# Finding the pressure at which Ta2NbCo9 (P-3m1) reaches a given lattice parameter a

The question is at which pressure the lattice parameter a of Ta2NbCo9 (P-3m1) reaches 5.103 Å, within 0.003 Å. I answered it with SevenNet-0 calculations in SevenNet. The setup allows runs at 0, 2.5, 5, 7.5 and 10 GPa and at no other settings.

I started at 0 GPa, which gives 5.152 Å. The value so far is too high. Since pressure usually shortens the lattice parameters, the next run was 2.5 GPa, which gave 5.134 Å. A straight line through the last two runs reaches the target at about 6.8 GPa. The nearest available setting is 7.5 GPa, which gives 5.101 Å. That is within the tolerance of the target, so the search ends here.

All runs described above are listed below in the order they were made.

| pressure (GPa) | a (Å) |
|---|---|
| 0 | 5.152 |
| 2.5 | 5.134 |
| 7.5 | 5.101 |